Using MACE-MPA-0+D3(BJ) in MACE 0.3.16, we look for the pressure at which the density of Mg3ZnO4 (P4/mmm) equals 4.51 g/cm³ to within 0.01 g/cm³. Keep in mind that calculations are available only at 0, 2.5, 5 and 10 GPa, so the answer has to be one of these settings.

The first run, at 0 GPa, gives 4.42 g/cm³. So far the result is too low. Recall that pressure raises the density. Following that, we try 2.5 GPa next and obtain 4.48 g/cm³. We moved in the right direction but fell short, so the next run is at 5 GPa, further on. It gives 4.55 g/cm³. Neither 2.5 GPa nor 5 GPa gives a result within the tolerance, although the target of 4.51 g/cm³ lies between them and they are adjacent settings. The closest result is the one for 2.5 GPa, namely 4.48 g/cm³. A straight-line estimate between the two places the target at about 3.6 GPa.